We're searching for the share of In replaced by Ga that gives ScIn3O6 (R3) a volume per atom of 11.8 Å³, plus or minus 0.1 Å³, by running PBEsol in CP2K at several settings. Runs exist for 0, 33.3, 66.7 and 100 %. Those are the only settings we can pick from.

Starting at 66.7 %, the result is 11.0 Å³.

We're below the target, and from one run we can't see which way to go. The next run, at 100 %, gives 10.3 Å³.

A straight line through the last two results hits the target at roughly 29 %. The nearest setting to that is 33.3 %, which gives 11.8 Å³.

That meets the target of 11.8 Å³ within the tolerance. The search took three runs in total.